# The minimum direct gap of Ge4TeSe2S (Pm) as a function of strain along [100] under uniaxial stress

At which strain along [100] under uniaxial stress does the minimum direct gap of Ge4TeSe2S (Pm) reach 0.70 eV, within 0.01 eV? Calculations with LDA in GPAW 26.7.0 with local orbitals are used to answer this. The crystal structures had been relaxed beforehand with rev-vdW-DF2. Calculations are available at -2, -1, 0, +1 and +2 % and at no other settings.

At 0 %, the starting point, the result is 0.67 eV. Too low as it stands, the result leaves open which direction to take, so a second calculation follows at +2 %. It yields 0.74 eV.

A linear estimate from the last two results puts the target near +0.9 %. The closest setting that can be used is +1 %, where the result is 0.70 eV. Since this falls within the tolerance, the search is complete.